## Biaxial strain in the (100) plane as a control on the minimum direct gap of ZrSi3O8 (Fmm2)

The task: find the biaxial strain in the (100) plane at which ZrSi3O8 (Fmm2) has a minimum direct gap of 8.61 eV, within 0.05 eV. We calculate with GLLB-SC in GPAW 26.7.0. All structures here are relaxed beforehand with r2SCAN. We restrict the search to -1.5, 0, +1.5 and +3 %, since these are the only settings at which a run is possible.

We start with 0 % and obtain 8.95 eV. That is too high, and one run does not show which way to go, so we try −1.5 %. It gives 9.19 eV. We fit a straight line to the last two runs and read off about +2.1 %. The run at +1.5 %, nearest to that, gives 8.64 eV. This is within the tolerance, so the search stops here.